### Identifying a candidate with the required elastic constant C13 among crystals that contain indium

Among 8 crystals that contain indium, one is sought whose elastic constant C13 equals 62.01 GPa to within 2.00 GPa. Calculations with MACE-MPA-0 in MACE 0.3.16 are made for a single candidate at a time. The volume per atom of each candidate is known from earlier calculations and is listed below.

| candidate | structure | volume per atom (Å³) |
|---|---|---|
| Al3GaIn4P8 | P3m1 | 23.58 |
| In3Ni9C | P4/mmm | 12.54 |
| GaInFe2O6 | P-3m1 | 11.72 |
| AlGa2InSb4 | R3m | 31.33 |
| AlIn4Sb2As3 | R3m | 31.02 |
| AlGaInSb3 | P3m1 | 31.82 |
| In4CuAg | I422 | 21.77 |
| In5AsP3N | R3m | 24.91 |

For crystals that contain indium, previous results indicate that the elastic constant C13 is mostly lower where the volume per atom is larger, and the search makes use of this.

1. Starting with AlGa2InSb4 gives an elastic constant C13 of 26.18 GPa.
2. The result lies below the target. The next choice, In4CuAg, has a smaller volume per atom of 21.77 Å³ and gives 41.88 GPa.
3. With the value below the target, a candidate with a smaller volume per atom is needed, and In3Ni9C (12.54 Å³) gives 121.98 GPa.

The search ends without a match. Judging by the results so far and the rule used to guide the search, the sought crystal should have a volume per atom between 12.54 Å³ and 21.77 Å³, yet none of the untried candidates falls within that range. The closest result was that of In4CuAg, at 41.88 GPa.